Finding the number of layers that gives Tl2O (R-3m) a chosen band gap

Using rev-vdW-DF2 in VASP 6.6.1, we vary the number of layers for Tl2O (R-3m) until its band gap comes to 1.00 eV, within 0.01 eV. We can run the calculations at 1, 2, 3 and 4 layers, and at no other settings.

Starting at 2 layers, we get 0.90 eV. We are below the target and cannot yet tell which way to move, so we run at 3 layers. The result is 0.83 eV.

The last step went the wrong way, so we turn to 1 layer, on the other side. It gives 0.99 eV. That is within the tolerance, which ends the search after three runs.

All of the runs mentioned so far are collected below in the order they were made.

\begin{tabular}{lr}
\hline
layers & band gap (eV) \\
\hline
2 & 0.90 \\
3 & 0.83 \\
1 & 0.99 \\
\hline
\end{tabular}